Using PET-MAD-S 1.6 in UPET 0.3.1, I calculate the Young's modulus of 11 crystals that contain indium one at a time until one gives 26.17 GPa within 6.00 GPa.

The formation energy of each candidate is known from earlier calculations and is listed below.

| candidate | structure | formation energy (eV/atom) |
|---|---|---|
| Ga4In6SbAs3P6 | Pm | -0.3602 |
| Al2InB3N6 | P31m | -0.7205 |
| AlIn2Sb2N | C2/m | 0.1123 |
| Al6In2As5N3 | Pm | -0.5496 |
| In3P2N | P3m1 | -0.1360 |
| InAg7 | Fm-3m | -0.0030 |
| YSc6InN8 | C2/m | -1.8774 |
| Al4In2PN5 | P3m1 | -0.8406 |
| In4SbAs2P | P-42m | -0.3136 |
| AlIn4Sb3P2 | R3m | -0.2476 |
| Ga2InSb3 | Imm2 | -0.2266 |

My choice was guided by earlier results for crystals that contain indium. In these, a higher formation energy mostly comes with a lower Young's modulus. The first candidate is AlIn4Sb3P2, with a Young's modulus of 61.78 GPa. To bring the value down, I pick InAg7, with a higher formation energy (-0.0030 eV/atom), and get 68.51 GPa. The result for InAg7 moved away from the target, against the rule of thumb, so the formation energy is not all that counts. I continue the search. Since the value is above the target, I choose AlIn2Sb2N, whose formation energy is higher at 0.1123 eV/atom. Its result is 29.05 GPa. This is the crystal I was looking for.